We are looking for a minimum direct gap of 3.116 eV, within 0.100 eV, among 11 crystals of four elements. The minimum direct gap is calculated for one crystal at a time, with r2SCAN in VASP. The table below lists the volume per atom of each candidate, known from earlier calculations.

```json
[
  {"candidate": "YNbNi2Sn2", "structure": "R3m", "volume per atom (Å³)": 19.483},
  {"candidate": "Zn2HgTe2Se", "structure": "P3m1", "volume per atom (Å³)": 28.873},
  {"candidate": "Be3Cd3SeS5", "structure": "P3m1", "volume per atom (Å³)": 20.132},
  {"candidate": "Sc2TaNbO8", "structure": "I-4", "volume per atom (Å³)": 10.965},
  {"candidate": "ZrHfN2O", "structure": "Cm", "volume per atom (Å³)": 11.966},
  {"candidate": "Rb2LuTlCl6", "structure": "P4/mmm", "volume per atom (Å³)": 35.619},
  {"candidate": "Zr2SnPb3O9", "structure": "Cmmm", "volume per atom (Å³)": 14.179},
  {"candidate": "Zn3CdSeS3", "structure": "Amm2", "volume per atom (Å³)": 21.731},
  {"candidate": "Y6ScInN8", "structure": "R-3m", "volume per atom (Å³)": 14.000},
  {"candidate": "SrCaZr2O6", "structure": "Cmmm", "volume per atom (Å³)": 13.632},
  {"candidate": "LaScSi2O7", "structure": "C2", "volume per atom (Å³)": 12.786}
]
```

For crystals of four elements, earlier results show the volume per atom and the minimum direct gap mostly moving in opposite directions, so a larger volume per atom suggests a smaller minimum direct gap. That guides our choice.

The first candidate is SrCaZr2O6. Its minimum direct gap comes out as 3.912 eV.

Too high a result points to a larger volume per atom, and YNbNi2Sn2, at 19.483 Å³, is calculated next, yielding 0.950 eV.

Drawing a straight line through the last two points, we expect the target near a volume per atom of 15.204 Å³. The closest candidate left is Zr2SnPb3O9, at 14.179 Å³. Its result is 3.071 eV.

That matches the target of 3.116 eV, so the search ends with this crystal.